To find which of 10 crystals that contain sulfur reaches a band gap of 1.7 eV to within 0.1 eV, candidates were calculated in turn using r2SCAN-L as implemented in VASP 6.6.1. All calculations start from geometries that had been relaxed with r2SCAN.

Each candidate's mean atomic mass, which is known in advance, appears in the following table.

```
candidate     structure  mean atomic mass (u)
Al2Cu2TeSeS2         P1                 56.47
Zr2S          CdI2 type                 71.50
Zn4S3O           P6_3mc                 46.71
AlCuSeS             P-4                 50.39
PdPtS4           Pca2_1                 71.62
Mg4PbSe2S3         I4mm                 55.85
ReTeS             F-43m                115.29
HfZnCu2S4           I-4                 62.40
Cd4PbSe2S3         I4mm                 91.10
Zn4PbSe2S3         I4mm                 72.28
```

Among crystals that contain sulfur, a higher mean atomic mass has in earlier results mostly gone with a smaller band gap, which served as a guide in choosing the next candidate. The initial candidate, Cd4PbSe2S3, has a calculated band gap of 0.0 eV. The value being too low, the search turns to Zn4S3O, which has a lower mean atomic mass (46.71 u). Its calculated value is 1.7 eV. This crystal is therefore the one that was sought, and the search ended there.